Question: which pressure brings the lattice parameter c of GaP (R-3m) to 18.4852 Å, within 0.0300 Å? Method: r2SCAN+D3(BJ) in GPAW 26.7.0. No setting other than 0, 4, 8 and 12 GPa is open for a run.

The first run, at 0 GPa, gives 19.1027 Å. A value that is too high calls for a change of setting. It is known that pressure usually shortens the lattice parameters. This points to 4 GPa. With 4 GPa, the value is 18.8592 Å.

The last two points, joined by a straight line, meet the target at about 10.1 GPa. The closest setting on offer is 12 GPa. There the value is 18.4809 Å. This is within the tolerance of the target. The search ends.